Which of 13 crystals of space group C2/m has a maximum zone-centre phonon frequency without LO shift of 743.6 cm⁻¹, within 30.0 cm⁻¹? The maximum zone-centre phonon frequency without LO shift is calculated with PBEsol in Quantum ESPRESSO 7.5, one candidate at a time. Candidates, with their mean atomic mass as already known:

```
candidate	mean atomic mass (u)
Be3CdF8	24.29
Mg3ZnSe4	56.77
KHgTe	122.43
Zn3CdF8	38.38
Mg3ZnO4	25.29
Zr2HfSiO8	43.08
YAl2InN4	39.21
LiGaSiO4	24.11
LiN3	12.24
Sc2Ti2O7	27.06
Mg3ZnS4	33.32
YSc2In3N6	50.61
Mg3CdF8	28.11
```

Earlier results for crystals of space group C2/m show that those with a higher mean atomic mass mostly have a lower maximum zone-centre phonon frequency without LO shift. This guides the choice of candidates.

1. The calculation for Mg3CdF8 comes first and yields 498.1 cm⁻¹.
2. This is too low, so the next candidate has a lower mean atomic mass: LiN3, with 12.24 u. It gives 2234.9 cm⁻¹.
3. Fitting a straight line to the last two points places the target near a mean atomic mass of 25.87 u. Mg3ZnO4, with 25.29 u, is nearest among those left and yields 548.1 cm⁻¹.
4. Linear estimate from the last two results: a mean atomic mass of about 23.78 u. The closest remaining candidate is LiGaSiO4, at 24.11 u. Result: 954.8 cm⁻¹.
5. The result exceeds the target. Next comes Be3CdF8, whose mean atomic mass is higher at 24.29 u. Result: 734.9 cm⁻¹.

This matches 743.6 cm⁻¹ within the tolerance. The search ends here.